The uniaxial stress of HfTiO4 (Pc) as a function of strain along [100] under uniaxial stress

Calculations with PBE in VASP are used to answer one question: at which strain along [100] under uniaxial stress does HfTiO4 (Pc) reach a uniaxial stress of 2.58 GPa, within 0.30 GPa? The choice is restricted. Runs are possible at -1, -0.5, +0.5 and +1 %, and not at values in between.

A first calculation at -0.5 % gives -1.29 GPa. Here the result is too low. Since more stretching needs more tensile stress, we can tell where to look rather than guess. The next run uses +0.5 %, and it yields 1.28 GPa. Drawing a straight line through the last two results, we expect the target near +1.01 %. We run at +1 %, the closest setting available, and obtain 2.57 GPa. That value is near enough to the target, so we stop after three runs.